Basal-plane phonon-limited resistivity at 300 K across crystals of three elements: locating a target value

The candidates are 12 crystals of three elements, and the target is a basal-plane phonon-limited resistivity at 300 K of 4 μΩ cm, within 1 μΩ cm. Calculations with PBEsol in the unnamed code treat them one at a time. For each candidate, the Drude plasma energy is known from earlier calculations and appears in the following table.

| candidate | structure | Drude plasma energy (eV) |
|---|---|---|
| Hf2TiC3 | P-3m1 | 3.578 |
| VWN | R3m | 4.559 |
| InNi2Cu | P4/mmm | 4.426 |
| AlCo2Si2 | P-3m1 | 4.474 |
| NiCu2Pt | I4/mmm | 5.901 |
| TiAlIr | I4mm | 3.291 |
| Ta2WMo3 | P4/mmm | 7.245 |
| Sc2AsTe | R-3m | 3.881 |
| ZrHf2C3 | P-3m1 | 3.397 |
| ZrNbC2 | P4/mmm | 5.919 |
| Al4CuRh | I422 | 6.312 |
| TaNbSi4 | P4/mmm | 5.418 |

Within crystals of three elements, those with a higher Drude plasma energy have mostly shown a lower basal-plane phonon-limited resistivity at 300 K in earlier results, and the selection follows this rule.

The first candidate is VWN, with a basal-plane phonon-limited resistivity at 300 K of 27 μΩ cm.

Since the result exceeds the target, the next choice is Al4CuRh, whose Drude plasma energy of 6.312 eV is higher. It yields 14 μΩ cm.

A value that is too high calls for a higher Drude plasma energy, so Ta2WMo3, whose Drude plasma energy is 7.245 eV, is calculated next, giving 4 μΩ cm.

This crystal is the one sought, which ends the search after three runs.